**On the pressure required for a given band gap in WMoTe4 (P-6m2)**

This page records a search for the pressure that brings the band gap of WMoTe4 (P-6m2) to 0.812 eV (tolerance 0.020 eV), using r2SCAN+rVV10 as implemented in VASP. Calculations are available only at 0, 1.5, 3, 4.5 and 6 GPa.

A first calculation at 0 GPa gives a value of 0.910 eV. The value from the first run, taken at an end of the range, was too high. Since the search cannot go further in that direction, it proceeds to 1.5 GPa, where the value is 0.803 eV.

The tolerance is satisfied with this run, which concludes the search after two runs. If the results are interpolated, the exact value of 0.812 eV is expected at about 1.37 GPa.